# Setting the volume per atom of In2AsP (R3m) through the biaxial strain in the (0001) plane

I search for the biaxial strain in the (0001) plane that gives In2AsP (R3m) a volume per atom of 27.28 Å³, within 0.10 Å³. The runs use PBEsol in VASP. The available runs cover -3, -1.5, 0, +1.5 and +3 %, with nothing in between.

The first result, at -1.5 %, is 26.24 Å³. At this point the result is too low, and stretching a crystal usually gives it more volume. That points to 0 %, and the run there gives 26.79 Å³. A straight line through the last two results points to about +1.3 %. I run +1.5 %, the closest setting available, and it gives 27.35 Å³. This lies within the tolerance, so I stop the search.